The aim was to identify, among 9 crystals that contain gallium, a crystal whose mean nearest-neighbour distance is 2.69 Å to within 0.02 Å, with each candidate calculated in turn by PET-OMat-S in UPET. The following table lists the mean atomic mass, already known, for each of the candidates.

<table>
<tr><th>candidate</th><th>structure</th><th>mean atomic mass (u)</th></tr>
<tr><td>AlGaIn2Se4</td><td>I222</td><td>80</td></tr>
<tr><td>AlGa2P3</td><td>Cmc2_1</td><td>43</td></tr>
<tr><td>Ga5As2N3</td><td>R3m</td><td>54</td></tr>
<tr><td>GaIn2N3</td><td>P-3m1</td><td>57</td></tr>
<tr><td>GaAlP2</td><td>P2/m</td><td>40</td></tr>
<tr><td>Al2Ga4As3P3</td><td>P1</td><td>54</td></tr>
<tr><td>Mn2GaAg4Pb</td><td>R-3m</td><td>102</td></tr>
<tr><td>Mn3Ga</td><td>I4/mmm</td><td>59</td></tr>
<tr><td>Ga3InSb4</td><td>I-42m</td><td>101</td></tr>
</table>

In earlier results for crystals that contain gallium, crystals with a higher mean atomic mass mostly had a larger mean nearest-neighbour distance as well, which guides the selection here.

For the first candidate, Mn2GaAg4Pb, the calculation gives 2.76 Å. Being too high, this led us to a candidate with a lower mean atomic mass, namely Ga3InSb4 (101 u), for which the calculation gives 2.72 Å. As the result is too high, AlGaIn2Se4 was taken next because of its lower mean atomic mass, 80 u, and it gives 2.70 Å. This matches the target of 2.69 Å within the tolerance, so this crystal is the one in question.